We search for the biaxial strain in the (001) plane that brings the band gap of LiCl (rock salt) to 6.40 eV, with a tolerance of 0.01 eV. Each run uses PBEsol in the unnamed code. Only the settings -2, -1, 0, +1 and +2 % are available for runs.

At −2 %, the first calculation yields 6.45 eV. The first result, taken at an end of the range, was too high. This leaves only one direction open. Running with 0 % gives 6.35 eV. The last two runs define a line that meets the target near −1.0 %. Running at −1 %, the nearest setting, gives 6.40 eV. This falls within the tolerance. The search is complete after three runs.

All runs from this section are collected in the following table in the order they were carried out.

| strain (%) | band gap (eV) |
|---|---|
| −2 | 6.45 |
| 0 | 6.35 |
| −1 | 6.40 |